Candidates among crystals that contain aluminium for a specified effective electron mass

Using PBE+D3 in VASP, I calculate the effective electron mass of one candidate at a time, looking among 8 crystals that contain aluminium for a value of 0.326 mₑ within 0.008 mₑ. Earlier calculations supply the following band gaps for the candidates.

| candidate | structure | band gap (eV) |
|---|---|---|
| Al4TeSe2S | P3m1 | 0.86 |
| AlGa3O6 | R3 | 3.16 |
| Al3SbAsP | P3m1 | 0.54 |
| Al2SeS | P-6m2 | 1.27 |
| AlAs | zinc blende | 1.47 |
| Al2AsP | R3m | 1.32 |
| Al3Ga2InP6 | P31m | 1.54 |
| Al2SeS | R3m | 1.35 |

Earlier results for crystals that contain aluminium show that those with a larger band gap mostly have a smaller effective electron mass. I use this to guide the choice.

Starting with AlGa3O6, I obtain 0.267 mₑ. Too low. I pick Al3Ga2InP6, with a smaller band gap of 1.54 eV, and get 0.312 mₑ. Drawing a straight line through the last two points, I expect the target at a band gap of roughly 1.04 eV. I pick Al4TeSe2S (0.86 eV) and get 0.570 mₑ. From a straight line through the two latest results, the target lies near a band gap of 1.50 eV. AlAs, with 1.47 eV, is closest and gives 0.319 mₑ. At 0.319 mₑ, AlAs meets the target of 0.326 mₑ, after four runs.